Young's modulus across crystals of three elements

Target: a Young's modulus of 227 GPa, within 8 GPa. The candidates are 13 crystals of three elements. We run PET-MAD-S 1.6 calculations in UPET 0.3.1, one crystal after another. Earlier calculations give the mean nearest-neighbour distance of each candidate. The table below lists them.

| candidate | mean nearest-neighbour distance (Å) |
|---|---|
| GaAlN2 (R-3m) | 2.047 |
| La3Cd2Hg (P-3m1) | 3.348 |
| AlCu6Sn (Pmm2) | 2.569 |
| Cd2AsI (R-3m) | 2.888 |
| CdHg4S5 (R3m) | 2.562 |
| Ga3In2P5 (R3m) | 2.406 |
| Si14GeSn (Amm2) | 2.369 |
| InWO4 (Cmmm) | 1.976 |
| GaBP2 (P3m1) | 2.079 |
| Ir3TeSe5 (Cm) | 2.498 |
| SrLaBi (Imm2) | 3.371 |
| Cu3Ag3Sn2 (Pm) | 2.744 |
| MgZn3Se4 (P-43m) | 2.474 |

Earlier results for crystals of three elements show a trend. Those with a larger mean nearest-neighbour distance mostly have a lower Young's modulus. We use this to guide the choice. The first candidate is AlCu6Sn. Its Young's modulus comes out as 134 GPa. Below target. The next choice is GaBP2, with a smaller mean nearest-neighbour distance of 2.079 Å. Its result is 195 GPa. This is too low. So we pick a crystal with a smaller mean nearest-neighbour distance: InWO4, at 1.976 Å. It gives 231 GPa. This is the crystal the search was after. It took three runs to find it.